At which biaxial strain in the (100) plane does the in-plane stress of ScMnCo (Amm2) come to -5.76 GPa, within 0.50 GPa? Calculations with MACE-MPA-0 in MACE 0.3.16 answer the question. Runs exist only at the following settings: -2, -1, +1 and +2 %.

We start at -1 % and obtain -2.72 GPa.

The current value is too high, and more stretching needs more tensile stress. The search therefore continues with -2 %, where it finds -5.80 GPa.

That matches the target of -5.76 GPa within the tolerance, and the search ends after two runs.

Interpolating between runs puts exactly -5.76 GPa at about -1.99 %.